The question addressed here is what strain along [100] under uniaxial stress gives HfSiO4 (Ima2) a volume per atom of 25.395 Å³, to within 0.010 Å³. Each step is a calculation with SevenNet-0, carried out in SevenNet. The available settings are limited to -1, -0.5, 0, +0.5 and +1 %.

At +0.5 %, the starting point, the result is 25.520 Å³. It is known that stretching a crystal usually gives it more volume. As the value at this point was too high, −0.5 % was chosen next and returned 25.422 Å³.

A straight line through the last two runs reaches the target at about −0.78 %. The nearest available setting is −1 %, which gives 25.371 Å³. Between the neighbouring settings −1 % and −0.5 % the result passes through 25.395 Å³, but no available setting lands within the tolerance. The best is −1 %, which gave 25.371 Å³. By linear interpolation the target would be reached at about −0.76 %.